Biaxial strain in the (001) plane as a route to a target band gap in GaIn3N4 (C2/m)

The question is at which biaxial strain in the (001) plane the band gap of GaIn3N4 (C2/m) reaches 0.196 eV, within 0.010 eV. Calculations with PBE in CP2K 2026.2 answer it. Structural relaxation preceded these calculations and used PBEsol. Calculations are available only at -1.6, -0.8, 0 and +0.8 %, so the answer must be chosen from these settings.

At 0 %, the starting point, the result is 0.303 eV. With the value above the target and no slope available from one run, a second run is made at -1.6 %, giving 0.406 eV.

After the step in the wrong direction, the search reverses and continues at +0.8 % with a result of 0.199 eV. This agrees with the target of 0.196 eV within the tolerance, so the search ends after three runs.